The task is to find, among 11 crystals of space group I-42m that contain tellurium, one with a bulk modulus of 49 GPa, give or take 1 GPa. Each candidate is calculated in turn with PBEsol in VASP 6.6.1.

Earlier calculations already give the formation energy of each candidate. The table below lists them.

| candidate | formation energy (eV/atom) |
|---|---|
| AlCd2CuTe4 | -0.324 |
| Au2HgSiTe4 | -0.026 |
| NaAlCd2Te4 | -0.482 |
| Mg2AlAgTe4 | -0.553 |
| Li2HgSiTe4 | -0.417 |
| K2AlInTe4 | -0.713 |
| In4GeP2Te | -0.123 |
| ZnCdHg2Te4 | -0.260 |
| Cu3SbTe4 | -0.018 |
| AlCd2AgTe4 | -0.336 |
| Mg2AlAuTe4 | -0.515 |

For crystals of space group I-42m that contain tellurium, the formation energy and the bulk modulus tend to rise together. Earlier results show that a higher formation energy mostly means a higher bulk modulus. The search follows that hint.

1. We start with K2AlInTe4. The calculation gives 20 GPa.
2. That is too low, so the next candidate should have a higher formation energy. The choice is Au2HgSiTe4, whose formation energy is -0.026 eV/atom. It gives 55 GPa.
3. The last two results define a straight line. It reaches the target at a formation energy of roughly -0.144 eV/atom. In4GeP2Te, at -0.123 eV/atom, is the nearest candidate left, and it gives 53 GPa.
4. Following a straight line through the last two points leads to a formation energy of about -0.317 eV/atom. Among the remaining crystals, AlCd2CuTe4 is closest, at -0.324 eV/atom. It yields 48 GPa.

The result falls within the tolerance. This is the crystal the search set out to find.